Selecting from films with (100) faces that contain oxygen by electron affinity

We look for a crystal among 9 films with (100) faces that contain oxygen whose electron affinity is 1.01 eV, to within 0.20 eV. Each candidate is calculated in turn with r2SCAN, using VASP. Earlier calculations provide the mean nearest-neighbour distance for every candidate, as summarised below.

```
candidate,crystal structure,film,mean nearest-neighbour distance (Å)
Sr2TiSnO6(100),I4/m,8.4 Å,2.043
LaTi2TaO8(100),I-4m2,10.6 Å,1.870
ZnSn2O3(100),C2/m,4.4 Å,2.015
HfWO4(100),P4/nmm,3.5 Å,1.978
RbO(100),Immm,8.3 Å,2.125
Sr2MgWO6(100),I4/m,5.6 Å,1.953
SnSiO4(100),Pmn2_1,7.4 Å,1.816
Mg2Ge3O8(100),C2/m,4.9 Å,1.877
SiGeO4(100),Cmmm,9.1 Å,1.766
```

Earlier results for films with (100) faces that contain oxygen show that those with a larger mean nearest-neighbour distance mostly have a smaller electron affinity. This guides the choice of the next candidate.

The search begins with LaTi2TaO8(100). Its calculated electron affinity is 3.85 eV. Since the value is too high, the next candidate is Sr2TiSnO6(100), with a larger mean nearest-neighbour distance of 2.043 Å. Its result is 3.53 eV. The result lies above the target. We therefore move to a larger mean nearest-neighbour distance and calculate RbO(100) (2.125 Å), which yields 0.55 eV. The search was stopped after three runs. Its rule, together with the values obtained, points to a mean nearest-neighbour distance somewhere between 2.043 Å and 2.125 Å, and no untried candidate lies there. The closest result was the one for RbO(100), which gave 0.55 eV.